Goal: find the biaxial strain in the (0001) plane at which the band gap of Li6TeO6 (R-3) equals 2.78 eV to within 0.01 eV. Method: PBEsol calculations in CP2K. The structures used here are not relaxed with the same method. They were relaxed earlier with PBE. Only the following settings can be used in a run: 0, +1.2, +2.4 and +3.6 %.

The first setting tried is +2.4 %, which gives 2.84 eV.

The value is above the target. With only one run we cannot tell which way to move, so we try +3.6 %. The result is 2.78 eV.

This result is within the tolerance, and the search ends after two runs.